**Adjustment of share of Sb replaced by P to reach the required bulk modulus of ScSb (rock salt)**

The task was to find the share of Sb replaced by P at which the bulk modulus of ScSb (rock salt) reached 83.79 GPa, within 2.00 GPa. This was determined with PBEsol calculations in Quantum ESPRESSO 7.5. The calculations could be set up at 0, 25, 50, 75 and 100 % and at no other settings.

The first run, at 75 %, gave 93.44 GPa.

The result exceeded the target, and a single run did not show which way to go. A second run at 25 % gave 78.08 GPa.

A linear estimate from the last two results put the target at about 44 %. The run was made at 50 %, the closest setting, and gave 84.67 GPa.

That value lay within the tolerance, and the search was closed.